Question: at which strain along [001] under uniaxial stress does the volume per atom of LaMg (CsCl type) reach 29.85 Å³, within 0.01 Å³? Calculations with PBEsol in VASP answer it. Calculations can be done at -2, -1, 0, +1 and +2 % and at no other settings.

First run at +2 %: 29.97 Å³.
Stretching a crystal usually gives it more volume. With the current value too high, the next setting is 0 %, which yields 29.84 Å³.
With this result inside the tolerance, the search is complete.